Crystals that contain selenium screened for a given minimum direct gap

Which of 10 crystals that contain selenium has a minimum direct gap of 1.4 eV, within 0.1 eV? Candidates were calculated one at a time with r2SCAN+D3(BJ) in the unnamed plane-wave code.

For each candidate the mean nearest-neighbour distance was known from earlier calculations, as listed in the following table.

| candidate | structure | mean nearest-neighbour distance (Å) |
|---|---|---|
| In3TeSeS | Cm | 2.63 |
| HfSe2 | R-3m | 2.67 |
| In8TeSe6S | Cm | 2.64 |
| ZrSe2 | I4_1/amd | 2.66 |
| Bi2Te2Se | R-3m | 3.05 |
| MgSc2Se4 | R-3m | 2.54 |
| Sb2Se3 | C2/m | 2.62 |
| ZrSe2 | P4_2/nmc | 2.67 |
| MoTeSe | R3m | 2.60 |
| GaSe | P-6m2 | 2.44 |

Among crystals that contain selenium, earlier results had shown that the minimum direct gap was mostly smaller where the mean nearest-neighbour distance was larger. The candidates were picked with this in mind. The first candidate was In8TeSe6S, with a minimum direct gap of 0.8 eV. Since the value fell short of the target, GaSe, with its smaller mean nearest-neighbour distance of 2.44 Å, was taken next, giving 1.5 eV. The crystal sought had been found, after two runs.